Search among 11 crystals of space group R3m that contain sulfur for a bulk modulus of 65.94 GPa (tolerance 1.00 GPa). Each candidate run separately, PET-MAD-S 1.6+D3(BJ) in UPET 0.3.1.

Known values of mean nearest-neighbour distance from previous calculations, per candidate:

<table>
<tr><th>candidate</th><th>mean nearest-neighbour distance (Å)</th></tr>
<tr><td>ZnAlPS</td><td>2.3077</td></tr>
<tr><td>MgZn4Se2S3</td><td>2.3564</td></tr>
<tr><td>ZnCd3Te3S</td><td>2.5556</td></tr>
<tr><td>In4TeSe2S</td><td>2.6655</td></tr>
<tr><td>Zn2Cd3Se2S3</td><td>2.4509</td></tr>
<tr><td>Hg5Se2S3</td><td>2.5859</td></tr>
<tr><td>ZnCd3TeS3</td><td>2.4555</td></tr>
<tr><td>Mo2TeSe2S</td><td>2.5236</td></tr>
<tr><td>Cd3Hg2Se2S3</td><td>2.5613</td></tr>
<tr><td>Hg7Se3S4</td><td>2.5869</td></tr>
<tr><td>Zn2CdHgS4</td><td>2.3912</td></tr>
</table>

The choice of candidates relies on earlier results for crystals of space group R3m that contain sulfur, in which a larger mean nearest-neighbour distance has mostly come with a lower bulk modulus.

1. Start with In4TeSe2S: 29.02 GPa.
2. To bring the result up, MgZn4Se2S3 is calculated next, with a smaller mean nearest-neighbour distance of 2.3564 Å. It gives 67.98 GPa.
3. A line through the last two points gives mean nearest-neighbour distance near 2.3726 Å. Zn2CdHgS4, at 2.3912 Å, is nearest. Result 66.55 GPa.

This is the crystal sought. Search closed.